Finding the biaxial strain in the (001) plane at which SnO (P4/nmm) reaches a wanted volume per atom

I want the biaxial strain in the (001) plane at which SnO (P4/nmm) has a volume per atom of 17.46 Å³, to within 0.04 Å³. To find it, I run PBE+D3(BJ) calculations in VASP. I can only carry out calculations at -1.6, -0.8, 0, +0.8 and +1.6 % and at no other setting.

I start at −1.6 %, which gives 17.10 Å³. So far the value is too low. From physics, stretching a crystal usually gives it more volume. I therefore continue with −0.8 %, and the result is 17.29 Å³. The straight line through the last two runs crosses the target at about −0.08 %. I therefore calculate at 0 %, the nearest setting, which yields 17.48 Å³. The result lies within the tolerance, and I end the search.